### Maximum zone-centre phonon frequency without LO shift among crystals that contain calcium

Out of 15 crystals that contain calcium, which one has a maximum zone-centre phonon frequency without LO shift of 238 cm⁻¹ (within 30 cm⁻¹)? To find out, we calculated the maximum zone-centre phonon frequency without LO shift for the candidates one after the other, using PBEsol in VASP 6.6.1. We start from the mean nearest-neighbour distances of the candidates, which were calculated before:

```
candidate	mean nearest-neighbour distance (Å)
KCaZrBiO6 (F-43m)	2.23
CaGa6 (Pm-3m)	2.59
Ca2ScTaO6 (P4/mmm)	2.10
CaMgFeH6 (F-43m)	1.75
SrCaZrTiO6 (F-43m)	2.13
Ca4PdO6 (R-3c)	2.15
CaCdGeP2 (P6_3mc)	2.57
BaCaZr2O6 (Pmm2)	2.16
CaIn3 (Cu3Au type)	3.28
Ca3ZrTi2O9 (P4/mmm)	2.09
Ca3SnSe (Pm-3m)	2.92
CaPbF6 (Fm-3m)	2.10
CaCdPt2 (Heusler)	2.88
CaPbBi2 (P4/mmm)	3.43
CaSi2 (I4_1/amd)	2.55
```

To pick candidates, we used a trend from earlier results for crystals that contain calcium. There, a larger mean nearest-neighbour distance mostly comes with a lower maximum zone-centre phonon frequency without LO shift. The first candidate is Ca4PdO6, and its maximum zone-centre phonon frequency without LO shift comes out as 590 cm⁻¹. This is too high, so next we tried a crystal with a larger mean nearest-neighbour distance: CaCdGeP2, whose mean nearest-neighbour distance is 2.57 Å. It gives 305 cm⁻¹. Following a straight line through the last two points, the target should be at a mean nearest-neighbour distance of roughly 2.67 Å. CaGa6 (2.59 Å) is the closest remaining candidate, and it gives 371 cm⁻¹. This goes against the rule of thumb: CaGa6 takes us further from the target. Clearly the mean nearest-neighbour distance does not decide everything, so we continued. Since the value is too high, the next choice is CaCdPt2, with a larger mean nearest-neighbour distance of 2.88 Å. The result is 236 cm⁻¹. That is close enough, so this is the one.